Here the aim is to find, among 15 crystals that contain oxygen, one with a density of 4.7 g/cm³, within 0.2 g/cm³. The calculations use SevenNet-0 in SevenNet 0.13.0 and cover one candidate at a time.

The mean atomic mass is already known for all candidates. It is given in the table below.

```
candidate          structure  mean atomic mass (u)
Mg2Zn3CdO6                Cm                 37.76
Si2P2O                Cmc2_1                 26.82
Ba2NbSnO6             P4/mmm                 58.23
Al2SiO5                 Pnma                 20.26
Ti2NbVO8                Pmmm                 30.63
LaNbO4                  Cmmm                 49.30
ZnSnBi2O6                 R3                 69.80
MnHgO3      cubic perovskite                 60.70
HfSnCO                   R3m                 81.30
Zr2AuSbO6             P4/mmm                 59.72
CaLiO2                P4/mmm                 19.75
BaRu2PbO6               Imm2                 64.27
Ru2SnPb3O9            P4/mmm                 72.43
CaTiSnPbO6             F-43m                 50.98
Ba3SO2                I4/mmm                 79.34
```

Earlier work on crystals that contain oxygen gives a rule. A higher mean atomic mass mostly means a higher density. The search follows this rule.

First, HfSnCO is calculated. The result is 7.6 g/cm³. The result is too high. The next candidate is Ba2NbSnO6, with a lower mean atomic mass of 58.23 u. It gives 6.5 g/cm³. A straight line through the last two results puts the target at a mean atomic mass of about 20.48 u. Of the candidates left, Al2SiO5 comes nearest, at 20.26 u. It gives 3.1 g/cm³. By a linear estimate, the target needs a mean atomic mass of about 38.13 u. Among the remaining crystals, Mg2Zn3CdO6 is closest (37.76 u). It gives 4.8 g/cm³. That matches the target. No further crystal needs to be checked.